Using PBE in GPAW, we search for the thickness of a film with (11-20) faces at which the ionisation energy of Mg2PBr (R3m) equals 5.038 eV within 0.010 eV. The settings you can choose from are 4.2, 8.5, 12.7 and 16.9 Å, and nothing in between can be run.

Our first run is at 8.5 Å. The result is 5.224 eV. Too high so far. Since one run says nothing about the direction, we add a run at 12.7 Å. It gives 5.102 eV.

The result moved the right way without reaching the target. A run further on, at 16.9 Å, gives 5.038 eV. This is within the tolerance, so the search ends here.